## Screening films with (0001) faces for a chosen value of surface energy

This entry records a search among 13 films with (0001) faces for a surface energy of 2.67 J/m², within 0.09 J/m². I run PET-OMAD-S in UPET for one candidate at a time.

The mean nearest-neighbour distance of each candidate is known from earlier calculations:

| candidate | crystal structure | film | mean nearest-neighbour distance (Å) |
|---|---|---|---|
| Ti3Ag(0001) | P6_3/mmc | 9.6 Å | 2.7971 |
| Hf3Sb(0001) | P6_3/mmc | 5.2 Å | 2.9681 |
| SrIn3(0001) | P6_3/mmc | 7.5 Å | 3.2033 |
| Ti3Ga(0001) | P6_3/mmc | 16.1 Å | 2.7449 |
| TaW3(0001) | R-3m | 5.6 Å | 2.5862 |
| Ag(0001) | P6_3/mmc | 7.0 Å | 2.8514 |
| RbMo3Te3(0001) | P6_3/m | 6.9 Å | 2.8004 |
| NbSi2(0001) | P6_422 | 6.6 Å | 2.5456 |
| ScSn3(0001) | P6_3/mmc | 8.4 Å | 3.0461 |
| Sc(0001) | hcp | 10.2 Å | 3.0762 |
| NbGe2(0001) | P6_222 | 9.1 Å | 2.6205 |
| Fe(0001) | hcp | 3.8 Å | 2.2777 |
| GeO2(0001) | P3_121 | 5.6 Å | 1.7006 |

I rely on a trend seen in earlier results for films with (0001) faces: those with a larger mean nearest-neighbour distance mostly have a lower surface energy.

1. Starting with ScSn3(0001), I obtain a surface energy of 0.37 J/m².
2. To bring the value up I go to a smaller mean nearest-neighbour distance: Fe(0001) at 2.2777 Å gives 2.67 J/m².

So this is the one, found after two runs.